This problem asks for the pressure that brings the density of PdO2 (rutile) to 7.19 g/cm³, within 0.01 g/cm³. Each run is a PBE calculation in VASP 6.6.1. The settings for which runs can be made are limited to 0, 2, 4 and 8 GPa. Values between or beyond these cannot be calculated.

At 0 GPa, the first calculation yields 6.91 g/cm³. It is known that pressure raises the density. As the value so far is too low, the next setting lies on the side this indicates, and the run at 2 GPa gives 6.98 g/cm³. A straight line through the last two runs reaches the target at about 8.0 GPa. The nearest available setting is 8 GPa, which gives 7.19 g/cm³. The result agrees with the target of 7.19 g/cm³ within the tolerance, so the search is complete after three runs.